Consider 11 crystals of space group P4/mmm. Using r2SCAN in the unnamed code, we calculate the maximum zone-centre phonon frequency without LO shift candidate by candidate until one reaches 386 cm⁻¹ within 20 cm⁻¹.

We start from what earlier calculations have already established, namely the mean nearest-neighbour distance of each candidate, given in the table that follows.

```
candidate   mean nearest-neighbour distance (Å)
BaZrSeO2                                  2.430
ZrTiPb2O6                                 2.156
CaMgHf2P4                                 2.667
Li2MgSn                                   2.932
Al5RhWMo                                  2.699
TiAl2Rh                                   2.751
Ba3Hf2PbO9                                2.267
TiAlW2                                    2.659
LaSc2S4Cl                                 2.552
Mn6NiPtN2                                 2.000
LaBi2ClO4                                 2.426
```

For crystals of space group P4/mmm, earlier results indicate that mean nearest-neighbour distance and maximum zone-centre phonon frequency without LO shift mostly run against each other. A larger mean nearest-neighbour distance tends to mean a smaller value of maximum zone-centre phonon frequency without LO shift, and we let this steer the search.

Beginning with Li2MgSn, we find 364 cm⁻¹. That falls short, so we pick a candidate with a smaller mean nearest-neighbour distance, namely TiAl2Rh (2.751 Å), which yields 395 cm⁻¹. The result meets the condition, so this is the crystal sought, found after two runs.